## What share of Sc replaced by La gives ScAs (rock salt) the maximum zone-centre vibration frequency we want?

We want the share of Sc replaced by La at which ScAs (rock salt) has a maximum zone-centre vibration frequency of 218.6 cm⁻¹, to within 5.0 cm⁻¹, and we find it with PBEsol calculations in Quantum ESPRESSO. The possible settings are 0, 25, 50 and 100 %. Runs at other values are not an option.

The search opens at 25 %, with a result of 250.9 cm⁻¹. The value is above the target, and it is not yet clear which way the setting should change. At 100 % the result is 153.7 cm⁻¹. On a straight line through the last two points, the target sits at about 50 %. The closest setting available is 50 %, with a result of 221.8 cm⁻¹. The run at 50 %, with 221.8 cm⁻¹, meets the target, and the search ends after three runs.